Finding the pressure that gives Si2SnC (Pmm2) a target lattice parameter b

Calculations with PBEsol in VASP are used to find out at which pressure the lattice parameter b of Si2SnC (Pmm2) equals 4.49 Å, to within 0.01 Å. Calculations are possible at 0, 1.5, 3 and 4.5 GPa. Settings in between these values are not covered.

A first run is made at 0 GPa. It gives 4.54 Å.

So far the value is too high. It is known that pressure usually shortens the lattice parameters, and this points to 3 GPa as the next setting. The run there returns 4.46 Å.

A linear estimate from the last two results places the target near 1.9 GPa. The next run is therefore at 1.5 GPa, the closest setting available, and it gives 4.50 Å.

With this result inside the tolerance, the workflow stops, having used three runs in total.